Search across 10 crystals of space group P3m1. Target c-axis Drude plasma energy: 3.11 eV ± 0.20 eV. Each candidate is run with PBE in VASP.

Fermi velocity of the candidates, from earlier calculations:

\begin{tabular}{lr}
\hline
candidate & mean Fermi velocity (×10⁵ m/s) \\
\hline
InCuAuSn & 10.173 \\
CrWN2 & 2.691 \\
TaVN & 4.555 \\
AlPtIr & 7.056 \\
NbCrCN & 2.582 \\
FeCo2Ni & 3.095 \\
TiWC & 2.194 \\
TaMoN & 5.365 \\
NiRhRu2 & 3.217 \\
TaVN2 & 2.530 \\
\hline
\end{tabular}

Guide for the selection: in earlier results for crystals of space group P3m1, Fermi velocities and c-axis Drude plasma energies mostly rise together.

The first crystal calculated is TaMoN, with a c-axis Drude plasma energy of 7.03 eV. The result is above target, so TiWC, with a lower Fermi velocity of 2.194 ×10⁵ m/s, is next. It gives 1.82 eV. Linear estimate: Fermi velocity near 2.979 ×10⁵ m/s. FeCo2Ni, at 3.095 ×10⁵ m/s, is nearest among those left and gives 5.06 eV. Line through the last two results: Fermi velocity ≈ 2.553 ×10⁵ m/s. Nearest candidate left is TaVN2 at 2.530 ×10⁵ m/s. It gives 3.06 eV. Target met. This crystal ends the search after four runs.